At which share of Ni replaced by Pd does the density of Ni3Sn4 (C2/m) equal 9.161 g/cm³, within 0.020 g/cm³? PBEsol calculations in the unnamed plane-wave code are used to answer this. Runs are available at 0, 33.3, 66.7, 83.3 and 100 % and at no intermediate or further settings.

The first run, at 83.3 %, gives 9.251 g/cm³.
The value is above the target, and the direction of change is not yet known, so a second run is done at 66.7 %, giving 9.157 g/cm³.
This meets the target within the tolerance. The search stops here, with two runs made in total.